## Adjusting shear strain between [110] and [001] to reach a target density of states near the Fermi level in V3Ge (Pm-3n)

We want the shear strain between [110] and [001] at which V3Ge (Pm-3n) has a density of states near the Fermi level of 1.469 states/eV per atom, to within 0.008 states/eV per atom. The runs below use PBEsol in the unnamed plane-wave code. Keep in mind that the calculations are available at 0, +1.8, +3.6 and +5.4 % and at no other settings.

Run 1 is at 0 % and yields 1.556 states/eV per atom. Starting from an extreme setting, the first result was too high. Settings on that side are exhausted by definition, so we move inward to +3.6 %. The result there is 1.467 states/eV per atom. That meets the target within the tolerance, which ends the search after two runs.